Progress on adjusting strain along [100] under uniaxial stress to bring the mean nearest-neighbour distance of Nb2O5 (Cmmm) to a target value

The question for Nb2O5 (Cmmm) is at which strain along [100] under uniaxial stress its mean nearest-neighbour distance reaches 1.9348 Å, within 0.0004 Å. We answer it with PBEsol calculations in VASP. We can run the calculation at -0.8, 0, +0.8 and +1.6 %, but not at settings between these values.

At 0 %, the starting point, the result is 1.9293 Å.

Our current value was too low. Physics helps here: stretching a crystal usually moves its atoms apart. That fixes the side of the next setting, +0.8 %, and the run there gave 1.9320 Å.

The last two runs define a straight line that crosses the target at about +1.63 %. At +1.6 %, the closest setting we can use, the result is 1.9348 Å.

This result is inside the tolerance, so the search is complete.